The task is to find the biaxial strain in the (010) plane at which Ag3PO4 (C2/c) has a mean nearest-neighbour distance of 1.830 Å, within 0.001 Å. Calculations with PBE, run in VASP 6.6.1, provide the answer. The available runs cover -2, -1, 0, +1 and +2 % and nothing in between.

Starting from 0 %, the calculation gives 1.827 Å.
The value so far is too low. Since stretching a crystal usually moves its atoms apart, the next setting to try is +1 %, which gives 1.830 Å.
With the target reached within the tolerance, no further runs are needed. In total the search took two runs.